At which pressure does the change in volume per atom of Ga3InSe3S (P3m1) come to −5.4 %, within 0.3 %? The question is addressed by calculations with PBE+D3(BJ), carried out in GPAW. Because the runs were restricted to 1, 2, 3 and 4 GPa, intermediate settings are not considered here.

The first run, at 3 GPa, gives −7.4 %.

Because the value falls short of the target and one run gives no direction, the next calculation is made at 2 GPa, with the result −5.4 %. Since the target of −5.4 % is met within the tolerance, the search stops here.